At which uniaxial strain along x does the volume per atom of MoSi2 (I4/mmm) reach 13.59 Å³, within 0.02 Å³? Calculations with PBE in the unnamed code answer this. The data set covers -4.31, 0, +0.47, +1.91 and +5.48 % and no other settings.

First run: at +0.47 %, 13.64 Å³.

So far the result is too high. We know that stretching a crystal usually gives it more volume. This points to 0 %, which gives 13.58 Å³.

This is close enough to 13.59 Å³. The search is complete.

An interpolation between the runs gives exactly 13.59 Å³ at about +0.078 %.